**The density of TiWO5 (Pmn2_1) as a function of strain along [010] under uniaxial stress**

At which strain along [010] under uniaxial stress does the density of TiWO5 (Pmn2_1) reach 5.687 g/cm³, within 0.007 g/cm³? We answered this with calculations using PET-OMAD-S in UPET. Calculations are available only at -2, -1, 0, +1 and +2 %, so the answer is limited to these settings.

We started at +1 %, which gives 5.619 g/cm³. It is known that stretching a crystal usually lowers its density. As the value so far is too low, the search turned to −1 %, where the result was 5.690 g/cm³. That is close enough to the target, 5.687 g/cm³, and the search stops here after two runs.